Searching crystals of space group Cm for a target effective electron mass

The question is which of 9 crystals of space group Cm comes within 0.01 mₑ of an effective electron mass of 0.11 mₑ. Calculations with PBE in VASP 6.6.1 check one candidate at a time. The table lists the band gap of every candidate, taken from earlier calculations.

```
candidate     band gap (eV)
MnCdS2                1.224
Mg3BeO4               3.742
Mg2Hg2TeSe3           0.299
MgZnCd2O4             0.568
LuGa2InO6             1.927
Mg5CdTe3Se2S          1.386
Ga7InAs3P5            0.767
Mg2Zn2Cd2S5O          1.294
AlGaSbP               0.482
```

Earlier results for crystals of space group Cm show a trend: the band gaps and effective electron masses mostly rise together. This trend steers the choice of the next candidate.

The candidate LuGa2InO6 goes first and gives 0.25 mₑ. The value is too high. Next comes AlGaSbP, with a smaller band gap of 0.482 eV, and it gives 0.12 mₑ. The value falls within the tolerance, which makes this the crystal the search looks for.